I search for the biaxial strain in the (001) plane that gives Cd3SnTe2Se2 (P4mm) a density of 7.16 g/cm³, within 0.01 g/cm³. The runs use LDA in CP2K. Keep in mind that the setup allows 0, +1, +2 and +3 % and nothing else.

The first result, at +1 %, is 7.06 g/cm³.

The value so far is too low. Since stretching a crystal usually lowers its density, I move to 0 %, which gives 7.16 g/cm³.

This meets the target 7.16 g/cm³ within the tolerance, so no further runs are needed.